Determination of the biaxial strain in its plane required for a target minimum direct gap in B2PN (single layer)

The aim was to identify the biaxial strain in its plane at which B2PN (single layer) has a minimum direct gap of 1.781 eV, within 0.030 eV. To this end, r2SCAN calculations were carried out with the unnamed plane-wave code. No runs are possible at settings other than -3, -1.5, 0, +1.5 and +3 %.

A first run at 0 % gave 2.115 eV.

The first result is above the target, so a second point at +1.5 % was calculated to find the direction of change. A value of 2.259 eV was obtained.

A linear estimate from the previous two runs suggests -3.5 %. Accordingly, -3 % was chosen as the nearest available setting, yielding 1.794 eV.

This is within the tolerance, and the search was therefore ended.